The aim is to find which of 11 crystals of three elements has an effective electron mass of 0.38 mₑ, to within 0.01 mₑ. The effective electron mass is calculated for one candidate at a time with MS2 in GPAW.

The candidates and their band gap, as obtained in earlier calculations, are tabulated below.

```
candidate,structure,band gap (eV)
Li3BrCl2,P-6m2,5.452
Na3LiCl4,P-43m,5.666
Na3LiBr4,P-43m,4.967
Na3LiI4,P-43m,4.558
LuBO3,R-3c,5.349
HfSnO4,P-4m2,2.202
NaLaSe2,R-3m,2.375
In3BP4,P-43m,0.666
HfPbO3,cubic perovskite,2.447
ZnSiAs2,I-42d,1.376
SnPbO3,cubic perovskite,2.026
```

Earlier results for crystals of three elements show that those with a larger band gap mostly have a larger effective electron mass, and this guides the choice of candidates.

A first calculation, for LuBO3, returns 0.46 mₑ.

Since the result is above the target, Na3LiI4 is chosen next for its smaller band gap of 4.558 eV. Its result is 0.38 mₑ.

At 0.38 mₑ, Na3LiI4 satisfies the target of 0.38 mₑ, so the search is complete after two runs.